We have 14 crystals that contain rhenium. We want one with an elastic constant C11 of 259 GPa, give or take 20 GPa. Each candidate is calculated separately with SevenNet-l3i5 in SevenNet 0.13.0.

For each candidate, the formation energy has been calculated before. These values are collected below.

\begin{tabular}{lr}
\hline
candidate & formation energy (eV/atom) \\
\hline
ZnAlRe2 (P4/mmm) & 0.13 \\
PdIrRe6 (P-6m2) & -0.15 \\
AgReO4 (I4\_1/a) & -1.25 \\
Hf2VRe3 (P6\_3/mmc) & -0.42 \\
AlCoNiRe (P4mm) & -0.18 \\
NaReO4 (I4\_1/a) & -1.81 \\
Fe2Re (P6\_3/mmc) & -0.10 \\
K2ReCl2F4 (P4/mmm) & -1.70 \\
ZnRePb2O6 (Fm-3m) & -1.30 \\
Re2W3 (R-3m) & 0.04 \\
InRePb2O6 (Fm-3m) & -1.25 \\
NaCuRe2O8 (I-4) & -1.47 \\
ReMoP2 (P-3m1) & -0.42 \\
Re3MoTe4S4 (R3m) & -0.47 \\
\hline
\end{tabular}

Earlier work on crystals that contain rhenium gives us a hint. If the formation energy is higher, the elastic constant C11 is mostly higher as well. We follow this hint when choosing.

Our first choice is Re2W3. For it we obtain 528 GPa.

The result is above what we want. We turn to AgReO4, which has a lower formation energy of -1.25 eV/atom. Its calculation gives 35 GPa.

A straight line through the last two results puts the target at a formation energy of about -0.66 eV/atom. Of the remaining candidates, Re3MoTe4S4 comes nearest (-0.47 eV/atom), and it gives 73 GPa.

This result is too low. So we pick a crystal with a higher formation energy. We choose Fe2Re, whose formation energy is -0.10 eV/atom. It gives 456 GPa.

A linear estimate from the last two results places the target near a formation energy of -0.29 eV/atom. The closest remaining candidate is AlCoNiRe, at -0.18 eV/atom, giving 365 GPa.

This result is too high. So we pick a crystal with a lower formation energy. We choose Hf2VRe3, whose formation energy is -0.42 eV/atom. It gives 260 GPa.

This crystal is the one we wanted. The search ends after six runs.